## Finding the biaxial strain in the (001) plane that gives AlAs (zinc blende) its wanted volume per atom

This search asks at which biaxial strain in the (001) plane AlAs (zinc blende) reaches a volume per atom of 23.12 Å³, within 0.06 Å³. VASP 6.6.1 with PBE supplies the values. The available runs use -4.5, -3, -1.5 and 0 %, and nothing lies in between.

Starting at 0 %, we find 23.54 Å³. At this point the value is too high. The next run uses −1.5 %, because stretching a crystal usually gives it more volume, and it gives 23.16 Å³. The search ends here, since the result matches 23.12 Å³ within the tolerance.